# Searching crystals of space group R3m for a target volume per atom

Target: a volume per atom of 15.115 Å³ ± 0.700 Å³, sought among 12 crystals of space group R3m. Each candidate is a separate PET-OMAD-S calculation in UPET. Each candidate's mean atomic mass, known in advance, is as follows.

| candidate | mean atomic mass (u) |
|---|---|
| KIO3 | 42.8 |
| BaPbTeSe | 137.8 |
| Ga7AsP6 | 53.5 |
| In4As3P | 89.4 |
| ZnSnAsP | 72.5 |
| HfSi2N4 | 41.5 |
| CaInSb | 92.2 |
| Si2GeC | 35.2 |
| In2CS | 68.4 |
| Zn3Be2Se2S3 | 46.8 |
| Cd4Te3Se | 113.9 |
| AlGaAsP | 50.7 |

Earlier work on crystals of space group R3m suggests that their mean atomic masses and volumes per atom mostly rise together, a higher mean atomic mass going with a larger volume per atom. That guided the selection here.

The first candidate is Ga7AsP6, with a volume per atom of 20.461 Å³. To bring the value down, a candidate with a lower mean atomic mass is needed. Si2GeC, whose mean atomic mass is 35.2 u, gives 15.023 Å³. The search ends with this crystal, whose result is within the tolerance.